## Search for a target density among crystals of space group I-4m2 that contain oxygen

The aim is a crystal among 10 crystals of space group I-4m2 that contain oxygen whose density is 6.775 g/cm³, within 0.090 g/cm³. The density is obtained with LDA in SIESTA 5.4.2 for one candidate after another. The table lists the known mean atomic mass of every candidate.

\begin{tabular}{lr}
\hline
candidate & mean atomic mass (u) \\
\hline
SiSn2O2 & 60 \\
Hf2SiSnO8 & 53 \\
ZrHfO4 & 56 \\
HfTiO4 & 48 \\
ZrHfSi2O8 & 38 \\
HfVO4 & 49 \\
Ti2SiGeO8 & 27 \\
SiGeSn2O8 & 39 \\
Zr2SiGeO8 & 34 \\
Hf2SiGeO8 & 49 \\
\hline
\end{tabular}

For crystals of space group I-4m2 that contain oxygen, earlier results link the mean atomic mass to the density: where the mean atomic mass is higher, the density is mostly higher. The choice of candidates follows this.

For Hf2SiSnO8, the first candidate, the density comes out as 7.531 g/cm³.

Since the value is above the target, HfVO4 is chosen for its lower mean atomic mass of 49 u. Its result is 6.817 g/cm³.

This crystal meets the target of 6.775 g/cm³, so the search stops here.